Which of the crystals of space group Amm2 has the wanted Debye temperature

Calculations with PBEsol, run in VASP, are used here to find which of 12 crystals of space group Amm2 has a Debye temperature of 292.93 K, within a tolerance of 20.00 K, testing one candidate at a time. For each of the candidates, the mean nearest-neighbour distance is known from previous calculations:

| candidate | mean nearest-neighbour distance (Å) |
|---|---|
| K2PtIBr3 | 2.72 |
| TiNbAl4 | 2.70 |
| K4Ag2BiAs | 3.01 |
| Mg2Cd2SeS3 | 2.48 |
| Al2In2As3P | 2.47 |
| Cd4Te3Se | 2.73 |
| CsRbAg4I6 | 2.97 |
| GaIn3P4 | 2.45 |
| NaNbO3 | 2.02 |
| Zn4TeSeS2 | 2.39 |
| GaB3Sb4 | 2.32 |
| Ta2NbN3 | 2.21 |

Among crystals of space group Amm2, a larger mean nearest-neighbour distance has mostly gone together with a lower Debye temperature in earlier results, and the search makes use of this.

The first candidate is K2PtIBr3, whose Debye temperature comes out at 122.46 K.

This is too low, so the next candidate should have a smaller mean nearest-neighbour distance: GaIn3P4, with 2.45 Å. It gives 318.64 K.

Following a straight line through the latest pair of results gives a mean nearest-neighbour distance of about 2.49 Å. At 2.48 Å, Mg2Cd2SeS3 is the closest candidate left, and it gives 243.82 K.

The last result lies below the target, which calls for a smaller mean nearest-neighbour distance. The candidate Al2In2As3P, at 2.47 Å, yields 310.35 K.

This is close enough to the target of 292.93 K, so this crystal is the one the search was looking for, found after four runs.